### Matching a target volume per atom within crystals that contain antimony

Which of 13 crystals that contain antimony comes to a volume per atom of 12.469 Å³, give or take 0.800 Å³? To find out, r2SCAN+D3(BJ) calculations in the unnamed plane-wave code are run for one candidate at a time.

For each candidate, the table gives the mean atomic mass, which is known in advance.

| candidate | mean atomic mass (u) |
|---|---|
| Ba2LuSbO6 (Fm-3m) | 66.74 |
| InSb (zinc blende) | 118.29 |
| In5SbTe7Se2 (P3m1) | 116.47 |
| Y2Bi2SbCl (P3m1) | 125.50 |
| ScSbTeSe2 (R3m) | 90.45 |
| Ga4GeSb2Te (I-42m) | 90.33 |
| Sb2TeSe2 (R3m) | 105.81 |
| Mg2Bi3SbO12 (Cmm2) | 54.96 |
| AlGa2Sb3 (P3m1) | 88.62 |
| Sb2Te3 (C2/m) | 125.26 |
| Bi3SbTe6 (Pm) | 151.43 |
| Bi2Sb2Te3S3 (Pm) | 114.05 |
| Ga6In6Sb9As2P (P1) | 99.33 |

Within crystals that contain antimony, previous results suggest that a higher mean atomic mass usually comes with a larger volume per atom, so the mean atomic mass serves as a guide.

First to be calculated is Sb2TeSe2, which comes out at 28.866 Å³. The value is too high, which points to a lower mean atomic mass. The next choice, Mg2Bi3SbO12 at 54.96 u, yields 12.211 Å³. The search ends with Mg2Bi3SbO12, whose result of 12.211 Å³ is within the tolerance. It took two runs.